Target effective electron mass in crystals that contain indium

The question is which of 12 crystals that contain indium reaches an effective electron mass of 0.437 mₑ, with a tolerance of 0.020 mₑ. Candidates are calculated individually with PBEsol in the unnamed plane-wave code. The table lists the band gap of each candidate, taken from earlier calculations.

```
candidate      structure  band gap (eV)
Sc2InF9             Cmmm           5.68
Ga2InN3           Cmc2_1           1.00
Al2GaIn3As4P2         P1           0.66
AlGaIn2As2P2        Fmm2           0.68
Al2GaIn3N6          P31m           0.77
In2Ge3O6          I4/mmm           0.76
Zn2AlGa2InO8        C2/m           2.22
InPbI3              Cmcm           1.64
AlGa4InAs6            Cm           0.46
YAl3In2N6           P3m1           1.11
K2AlInTe4          I-42m           1.23
ScAl2InO6          P-3m1           2.92
```

The choice is guided by earlier results for crystals that contain indium: a larger effective electron mass is mostly found where the band gap is larger.

The first calculation, for Ga2InN3, yields an effective electron mass of 0.109 mₑ. Since the value is below the target, a crystal with a larger band gap is chosen next. This is ScAl2InO6 (2.92 eV), which gives 0.432 mₑ. This is within the tolerance. The search ends after two runs with this crystal.